At which biaxial strain in the (0001) plane does the density of BiTeCl (P6_3mc) reach 6.279 g/cm³, within 0.006 g/cm³? Calculations with PBE+D3(BJ) in VASP 6.6.1 answer this. Runs can only be done at -0.8, 0, +0.8 and +1.6 %.

At +0.8 %, the first value is 6.318 g/cm³. So far the result is too high. It is known that stretching a crystal usually lowers its density. This points to +1.6 % as the next setting, which gives 6.283 g/cm³. This is within the tolerance. The search is complete.